## The in-plane stress of PtGe2 (Pnnm) as a function of the biaxial strain in the (001) plane

The question here is which biaxial strain in the (001) plane brings the in-plane stress of PtGe2 (Pnnm) to 2.6 GPa within 0.4 GPa, and we address it with r2SCAN in VASP 6.6.1. Because the runs could be performed only at -2, -1, +1 and +2 %, the search for the wanted value is restricted to these settings.

The search opens with a run at -1 %, which gives -2.0 GPa. The value so far was too low. Because more stretching needs more tensile stress, the next run used +2 %, which gave 4.7 GPa. Following a linear estimate of about +1.1 % from the last two runs, we take the closest available setting, +1 %, which gives 2.3 GPa. That is close enough to the target of 2.6 GPa, and the search is complete after three runs.